At which pressure does the change in volume per atom of FeSbO2F2 (C2/c) come to -3.292 %, within 0.400 %? We answer this with calculations using PET-OMat-S in UPET. Only the settings 2, 4, 6 and 8 GPa were available for the calculations.

Our first run is at 6 GPa, and it comes out at -8.996 %.

The value is below the target. With only one run we cannot tell which direction helps, so we try 8 GPa as well, which gives -11.128 %.

Drawing a straight line through the last two results, we expect the target at about 0.6 GPa. The nearest setting we can use is 2 GPa. It gives -3.482 %.

The result is within the tolerance, so the search is complete after three runs in total.